## Target ionisation energy search in films that contain cadmium

Which of 11 films that contain cadmium has an ionisation energy of 4.01 eV, within 0.06 eV? The ionisation energy is calculated with PBEsol in VASP, one candidate at a time.

Known values of the mean nearest-neighbour distance, from earlier calculations, for each candidate:

```
candidate          crystal structure                     film  mean nearest-neighbour distance (Å)
CdSb(001)                       Pbca                   17.1 Å                               2.7867
ZnCd3Se2S2(11-20)                R3m                    4.1 Å                               2.4208
MgCd3Te2S2(11-20)                R3m                    4.3 Å                               2.5421
CdS(110)                 zinc blende                    8.2 Å                               2.4715
MgCd3O4(010)                    Amm2                    8.7 Å                               2.0460
Cd3TeSeS(010)                     Cm                    4.3 Å                               2.5281
CdTe(110)                zinc blende                    7.0 Å                               2.7714
Cd4TeSe3(10-10)                    –  15 Å, Te at the surface                               2.6379
SrCd2Sb2(11-20)                    –   9 Å, Sb at the surface                               2.9238
MgZn2CdO4(010)                  Amm2                    7.9 Å                               1.9125
Na2CdSnSe4(010)                 C2/m                    4.0 Å                               2.6481
```

For films that contain cadmium, a larger mean nearest-neighbour distance has mostly gone with a lower ionisation energy in earlier results. The choice is guided by that. For MgCd3Te2S2(11-20), the first candidate, the ionisation energy is 5.80 eV. Since the result exceeds the target, SrCd2Sb2(11-20) follows, with a larger mean nearest-neighbour distance of 2.9238 Å, and yields 3.97 eV. This is the crystal that was looked for. It meets 4.01 eV, and the search needed two runs.